Suppose we need the density of GaAlN2 (P3m1) to be 4.69 g/cm³, to within 0.01 g/cm³. At which strain along [0001] under uniaxial stress does that happen? Calculations with PBEsol in VASP can tell us. You cannot pick any value you like here. Runs are possible at 0, +1, +2 and +3 %, and at no other settings.

At 0 %, the first run comes out at 4.74 g/cm³. So far the value is too high. Since stretching a crystal usually lowers its density, the next setting should lie on the side this points to, so we try +2 %. It gives 4.68 g/cm³. We are now within the tolerance, which ends the search after two runs. If we interpolate between the runs, the setting for exactly 4.69 g/cm³ comes out at about +1.67 %.